## Matching a required maximum zone-centre phonon frequency without LO shift within a set of crystals of space group Imm2

We are looking for a maximum zone-centre phonon frequency without LO shift of 364.82 cm⁻¹, within 10.00 cm⁻¹, among 12 crystals of space group Imm2. The maximum zone-centre phonon frequency without LO shift is calculated for one crystal at a time, with MACE-MPA-0 in MACE 0.3.16. For each candidate, the mean nearest-neighbour distance is known from earlier calculations and is shown in the table.

```
candidate   mean nearest-neighbour distance (Å)
Cr3MoN2                                  1.9518
Al2CoPt2                                 2.5093
Sc4GaIn2N7                               2.2214
Hf2Ti2WN5                                2.1661
Zn2CdTe3                                 2.7161
VW3Si4Ge4                                2.6020
Ga2In3AsN4                               2.1373
Si7Ge3C4                                 2.0201
La2Tl2Sb2O                               2.7300
HfTiWO6                                  2.1311
TaNbWC3                                  2.1992
Si4Ge4PbC                                2.3149
```

To choose the next candidate, we use a trend from earlier results for crystals of space group Imm2: where the mean nearest-neighbour distance is larger, the maximum zone-centre phonon frequency without LO shift is mostly lower.

We start with VW3Si4Ge4, which gives 308.52 cm⁻¹.

This is too low, so a crystal with a smaller mean nearest-neighbour distance is chosen next: Al2CoPt2, with a mean nearest-neighbour distance of 2.5093 Å. It gives 363.88 cm⁻¹.

So this crystal is the one we were looking for.